This study searches 9 films with (10-10) faces for an ionisation energy of 5.435 eV within 0.050 eV. Each candidate is evaluated in turn with PBEsol as implemented in GPAW 26.7.0 with local orbitals.

The table below gives the band gap of each candidate, taken from previous calculations.

| candidate | crystal structure | film | band gap (eV) |
|---|---|---|---|
| HgSe(10-10) | wurtzite | 11.3 Å | 0.31 |
| CdSe(10-10) | wurtzite | 14.9 Å | 1.04 |
| BaCl2(10-10) | P-62m | 6.9 Å | 5.19 |
| ZnO(10-10) | wurtzite | 5.6 Å | 1.32 |
| SiC(10-10) | P6_3mc | 10.7 Å, H-capped | 2.53 |
| Sn3Te2Se(10-10) | P-3m1 | 7.6 Å | 0.42 |
| Pb6SeS5(10-10) | P-3m1 | 10.9 Å | 0.75 |
| PtTe2(10-10) | CdI2 type | 3.5 Å | 0.43 |
| AgCl(10-10) | wurtzite | 3.6 Å | 1.86 |

For films with (10-10) faces, earlier data suggest that the ionisation energy is mostly higher where the band gap is larger, which is used to direct the search.

The initial calculation, for HgSe(10-10), returns an ionisation energy of 5.260 eV. With the value too low, a larger band gap is sought, and Pb6SeS5(10-10) (0.75 eV) is selected. It returns 4.710 eV. The result for Pb6SeS5(10-10) moved away from the target, contrary to the rule of thumb, indicating that the band gap alone does not determine the outcome. The search therefore continues. Since the result lies below the target, the next candidate should have a larger band gap. The choice is AgCl(10-10) (1.86 eV), giving 5.432 eV. This crystal thus satisfies the target, and the search ends after three runs in total.